Goal: among 12 crystals that contain scandium, find one whose density of states near the Fermi level is 0.57 states/eV per atom within 0.05 states/eV per atom. Calculations use PBEsol in VASP, one crystal at a time.

We already have the volume per atom of every candidate from earlier calculations. The table shows them.

| candidate | structure | volume per atom (Å³) |
|---|---|---|
| ScV2AgO6 | P4/mmm | 10.366 |
| Y2ScNb | Pmm2 | 24.763 |
| ScNi2Sn | Heusler | 14.732 |
| Sc3Ta2 | P3m1 | 20.386 |
| ScHfCu2 | P4/mmm | 16.481 |
| Sc2V2CuPt | P4/mmm | 15.953 |
| Sc2CuAg | P4mm | 18.312 |
| ScCuAs2 | P4/nmm | 16.403 |
| YScPb | I4/mmm | 26.456 |
| YSc2N3 | I4/mmm | 12.319 |
| Sc4In2SbAs | P4/mmm | 21.215 |
| La2Sc3N5 | Immm | 13.654 |

In crystals that contain scandium, a higher density of states near the Fermi level mostly goes with a larger volume per atom, according to earlier results. This guides the search. First candidate: ScHfCu2, with 1.12 states/eV per atom. Above target. YSc2N3 has a smaller volume per atom, 12.319 Å³, and gives 0.03 states/eV per atom. A line through the last two points suggests a volume per atom of roughly 14.381 Å³. Among those left, ScNi2Sn is closest at 14.732 Å³ and gives 0.63 states/eV per atom. The linear estimate is a volume per atom of about 14.491 Å³. The closest remaining candidate is La2Sc3N5, at 13.654 Å³, which gives 0.09 states/eV per atom. Summary: no hit. Expected volume per atom: between 13.654 Å³ and 14.732 Å³, based on the results and the search rule. Untried candidates in that range: none. Closest result: ScNi2Sn, with 0.63 states/eV per atom.